There are 11 films with (10-10) faces to choose from. We want one whose ionisation energy is 4.486 eV, within 0.060 eV, and we calculate one candidate at a time with r2SCAN in GPAW. Before we begin, it helps to see what is known. Earlier calculations give the following band gaps for the candidates.

```
candidate         crystal structure              film  band gap (eV)
SiGe(10-10)                wurtzite  10.1 Å, H-capped           1.05
ZrSiC2(10-10)                P6_3mc             8.5 Å           0.19
AlGaInAs3(10-10)             P6_3mc            10.6 Å           1.17
CsICl2(10-10)                  R-3m             3.6 Å           3.22
KAgBr2(10-10)                 P-3m1             3.7 Å           2.87
AlAs(10-10)                wurtzite             3.5 Å           2.92
Cs3BrCl2(10-10)               P-3m1             8.6 Å           4.19
CdTe(10-10)                wurtzite             4.0 Å           2.13
Ge(10-10)                  P6_3/mmc   3.5 Å, H-capped           1.90
AlP(10-10)                 wurtzite             6.7 Å           2.19
BN(10-10)                  wurtzite             6.6 Å           4.82
```

Earlier results for films with (10-10) faces show that those with a larger band gap mostly have a higher ionisation energy. We use this to guide the choice. We begin with CsICl2(10-10). Its ionisation energy comes out as 6.862 eV. We are above the target, so the next crystal should have a smaller band gap. SiGe(10-10) fits, with 1.05 eV, and gives 4.514 eV. We are now within the tolerance, so this is the crystal the search was meant to find.